# A search over share of S replaced by Se for the wanted density of states near the Fermi level of NbS2 (single layer)

Take NbS2 (single layer). We change its share of S replaced by Se until the density of states near the Fermi level is 1.042 states/eV per atom, within 0.010 states/eV per atom. The calculations are GFN1-xTB, done in tblite 0.8.0. The catch is that runs exist for 0, 37.5, 62.5, 75 and 100 % and for nothing in between.

At 37.5 %, the first run gives 0.975 states/eV per atom. That is too low. One run does not tell us which way to go, so we try 0 %. It gives 0.902 states/eV per atom.

From a straight line through the last two runs, the target sits at roughly 72 %. Running at 75 %, the closest option, gives 1.044 states/eV per atom. That is close enough to the target. The search took three runs.